Target: a phonon-limited resistivity at 300 K of 36.9 μΩ cm, within 2.0 μΩ cm, for one of 11 crystals that contain tungsten. Calculations are done one at a time with r2SCAN in the unnamed plane-wave code. Earlier calculations give the Drude plasma energy of each candidate:

| candidate | Drude plasma energy (eV) |
|---|---|
| Ta3WSi2 (Fmm2) | 3.981 |
| IrW (P4/mmm) | 7.372 |
| RhIrWMo (Pmmm) | 7.118 |
| Ta3W (Fm-3m) | 8.371 |
| WMoSi2Ge2 (Amm2) | 2.344 |
| TaW2CN2 (Amm2) | 4.308 |
| Ti2CuW (P4/mmm) | 4.724 |
| TaW2C3 (P-6m2) | 4.056 |
| W2Mo (P-3m1) | 7.824 |
| TaW2Mo (F-43m) | 7.125 |
| TiIrWMo (F-43m) | 4.251 |

Choice of candidate uses a trend from earlier results: among crystals that contain tungsten, those with a higher Drude plasma energy mostly have a lower phonon-limited resistivity at 300 K.

Beginning with TiIrWMo gives 48.7 μΩ cm. The result is above target. Next comes Ti2CuW, whose Drude plasma energy is higher at 4.724 eV, and it gives 31.1 μΩ cm. On a linear estimate, the required Drude plasma energy is about 4.568 eV. The nearest remaining crystal, TaW2CN2 with 4.308 eV, gives 35.6 μΩ cm. This is the crystal that was looked for, so the search stops here.